The aim is to find the strain along [001] under uniaxial stress at which the volume per atom of GaInAsP (Pmm2) reaches 24.57 Å³, within 0.02 Å³. Calculations with vdW-DF-C09 in SIESTA 5.4.2 answer this. Only the settings -3.6, -2.4, -1.2 and 0 % were available for the runs.

Run one is at 0 %, with a result of 24.63 Å³. The value obtained so far is too high. Since stretching a crystal usually gives it more volume, the search moves to -2.4 %. This run gives 24.44 Å³. A linear estimate from the last two points puts the target near -0.8 %. We run at -1.2 %, the closest setting available. The result is 24.53 Å³. Neither -1.2 % nor 0 % gives a result within the tolerance. Their results lie on opposite sides of the target of 24.57 Å³. The closest value is 24.53 Å³, from -1.2 %. Linear interpolation between them gives approximately -0.7 %.